Selecting from crystals that contain sulfur by formation energy

Aim of this series: pick out, from 14 crystals that contain sulfur, a crystal with a formation energy of -0.5419 eV/atom within 0.0200 eV/atom, calculating one candidate at a time with optB86b-vdW in VASP.

Candidates, with their mean atomic mass already known:

| candidate | mean atomic mass (u) |
|---|---|
| MgZn3TeSe2S (Pm) | 67.26 |
| Cd4TeSeS2 (P4mm) | 90.04 |
| TlS (I4/mcm) | 118.22 |
| HgGeS (P3m1) | 101.76 |
| InS (rock salt) | 73.44 |
| HgS (wurtzite) | 116.33 |
| InTl3S4 (I422) | 107.03 |
| MgS (wurtzite) | 28.18 |
| Hg5Se3S2 (I-4m2) | 130.40 |
| WMoTe2S2 (P3m1) | 99.85 |
| AlGa2Ag3S6 (P31m) | 56.87 |
| Cd2HgSeS2 (P3m1) | 94.75 |
| In3TlS4 (I-42m) | 84.63 |
| Zn3HgTeSe2S (Pm) | 89.29 |

Previous results for crystals that contain sulfur had shown that the formation energy was mostly higher where the mean atomic mass was higher. This was used to pick candidates. The first crystal calculated was HgGeS, with a result of -0.2261 eV/atom. Too high, so a crystal with a lower mean atomic mass was taken next: InS (mean atomic mass 73.44 u). It gave -0.5535 eV/atom. Its result lay within the tolerance, so this was the crystal looked for. The search ended after two runs.